### Search among crystals that contain arsenic for a target density

This section searches 13 crystals that contain arsenic for a density of 3.997 g/cm³, within 0.100 g/cm³. Calculations are done individually with SIESTA 5.4.2, using LDA.

The following table lists the candidates with their mean atomic masses, which are known beforehand.

```
candidate        structure  mean atomic mass (u)
Ga5AsP4                R3m                  54.7
B3BiAs2               P3m1                  65.2
In2AsP              P4/mmm                  83.9
SbAs5Te7Se2           P3m1                 103.2
Zn2SnPbSb2As2           C2                 106.3
AlAs           zinc blende                  51.0
Ga3In2As5               C2                  81.3
ZnGeAs2              I-42d                  72.0
In4As2PN                Cm                  81.8
Mg2AsBr                R3m                  50.9
GaAlAs2             Pmn2_1                  61.6
AlB5As6               Amm2                  44.2
GaInAsP                R3m                  72.6
```

The selection uses a trend from earlier results for crystals that contain arsenic: where the mean atomic mass is higher, the density is mostly higher.

Starting with GaInAsP, the result is 5.070 g/cm³.

Too high. Moving to a lower mean atomic mass, the next run is Ga5AsP4 (mean atomic mass 54.7 u), with a result of 4.465 g/cm³.

Since the value is above the target, AlB5As6 is chosen next for its lower mean atomic mass of 44.2 u. It yields 3.932 g/cm³.

This crystal is the one sought, and the search ends.